The density of states near the Fermi level of MoP2 (C2/m) was to be brought to 0.39 states/eV per atom, within 0.01 states/eV per atom, by choosing the thickness of a film with (100) faces. Each run used PBEsol in VASP. Runs were possible only at 3.7, 7.4, 11.1 and 14.7 Å.

A first calculation at 3.7 Å returned 0.56 states/eV per atom. An initial value above the target, obtained at the limit of the range, left settings on only one side to try. Next was 11.1 Å: 0.39 states/eV per atom. The result fell inside the tolerance, so no further runs were made. The search took two runs.